**Search for a target electron affinity among films with (110) faces that contain selenium**

We sought the crystal among 10 films with (110) faces that contain selenium whose electron affinity is 3.39 eV, within 0.05 eV. The electron affinity was calculated for one candidate at a time with HSE06 in VASP. Before these calculations, the structures were relaxed with PBE, which is a different method.

For each candidate, the band gap has been calculated previously. The values are collected below.

```
candidate     crystal structure                    film  band gap (eV)
GeSe2(110)                I-42d                  10.7 Å          2.339
InAgSe2(110)              I-42d                  10.9 Å          1.766
InCuSe2(110)              I-42d                   8.3 Å          1.493
AlAgSe2(110)              I-42d                  10.7 Å          2.592
HgSe(110)           zinc blende                   8.9 Å          1.266
ZnSe2(110)                 Pa-3                   6.7 Å          1.645
CaSe(110)             rock salt                   4.2 Å          3.322
Zn3Se2S(110)                  –  12 Å, S at the surface          2.663
HgCdSe2(110)             Pmn2_1                  11.4 Å          1.492
CdSe(110)           zinc blende                  13.1 Å          1.997
```

For films with (110) faces that contain selenium, earlier results indicate that the electron affinity is mostly smaller where the band gap is larger. The choice of candidates follows this trend.

We started with CaSe(110), which gave 2.19 eV. The last result fell short of the target. We therefore moved to a smaller band gap and calculated CdSe(110) (1.997 eV), obtaining 4.28 eV. A straight line through the last two results puts the target at a band gap of about 2.561 eV. Of the remaining candidates, AlAgSe2(110) comes nearest, at 2.592 eV, and it gave 3.87 eV. The last result exceeded the target. We therefore moved to a larger band gap and calculated Zn3Se2S(110) (2.663 eV), obtaining 3.71 eV. The search ended without a match. Given the results so far and the rule that guided the search, the wanted crystal should have a band gap between 2.663 eV and 3.322 eV. None of the untried candidates falls within this interval. The closest result was that of Zn3Se2S(110), at 3.71 eV.